## Setting the minimum direct gap of BaTiO3 (R3m) by biaxial strain in the (0001) plane

This section determines the biaxial strain in the (0001) plane at which BaTiO3 (R3m) has a minimum direct gap of 4.62 eV, within 0.02 eV, using G0W0@LDA in ABINIT. With PBEsol, the crystal structures had been relaxed prior to the calculations reported here. For this search, the permitted settings are -1, 0, +1 and +2 % and no others.

The search begins at 0 %, which gives 4.33 eV. With the value below the target and only one run so far, a second run at +1 % is needed. It yields 4.49 eV. Drawing a straight line through the last two results puts the target near +1.8 %, so the next run is at +2 %. It gives 4.61 eV. With this, the search is complete after three runs.